### Finding the pressure at which SrWO4 (I4_1/a) reaches a given mean nearest-neighbour distance

I looked for the pressure at which the mean nearest-neighbour distance of SrWO4 (I4_1/a) comes to 1.9052 Å, within 0.0010 Å, using PBEsol in VASP 6.6.1. The setup allows runs at 0, 2, 4, 6 and 8 GPa and at no other settings.

The first run, at 4 GPa, gives 1.9138 Å.

The value so far is too high. Since pressure usually brings the atoms closer together, the next run was 8 GPa, which gave 1.9052 Å. That is close enough to 1.9052 Å, so no further runs are needed.